Here are 10 crystals with the wurtzite structure. We want one whose lattice parameter c comes to 4.789 Å, within 0.060 Å. Candidates are calculated one after another with PET-OMAD-S in UPET 0.3.1.

Before any calculation, the mean atomic mass of every candidate is at hand:

```
candidate,mean atomic mass (u)
LiF,13
HgSe,140
ZnS,49
LiI,67
SiSn,73
CdO,64
CdS,72
HgS,116
GaAs,72
AlSb,74
```

Past calculations on crystals with the wurtzite structure point to a trend. A higher mean atomic mass mostly comes with a larger lattice parameter c. This guides the choice of candidates. Starting with HgS, we get 6.777 Å. The result is too high. The next pick is LiF, with a lower mean atomic mass of 13 u. It returns 4.791 Å. With 4.791 Å, LiF is the crystal we were looking for. It took two runs to find it.